## Tuning the mean nearest-neighbour distance of AlCuF4 (P-43m) through the pressure

Using SevenNet with SevenNet-l3i5, we search for the pressure at which the mean nearest-neighbour distance of AlCuF4 (P-43m) comes to 1.755 Å within 0.002 Å. Runs can be carried out at 0, 2, 4 and 6 GPa but not in between or beyond these settings.

At 0 GPa, the starting point, the result is 1.778 Å. So far the value is too high. Since pressure usually brings the atoms closer together, the next run moves to the side that this points to, with 4 GPa, and gives 1.755 Å. Since this lies within the tolerance, no further runs are needed.